Target: maximum zone-centre phonon frequency without LO shift of PtSn2 (fluorite) equal to 143.5 cm⁻¹ within 0.7 cm⁻¹, varying biaxial strain in the (001) plane. Method PBEsol, code VASP 6.6.1. The setting can only take the values -2.4, -1.6, -0.8 and 0 %.

Starting at -2.4 % gives 156.8 cm⁻¹. Too high at the extreme setting means the remaining settings are all on one side. The next run uses -1.6 % and returns 152.5 cm⁻¹. Fitting a line through the last two results puts the target near +0.07 %. I ran the nearest setting, 0 %: 143.7 cm⁻¹. The target was 143.5 cm⁻¹, and this result is within the tolerance, which ends the search.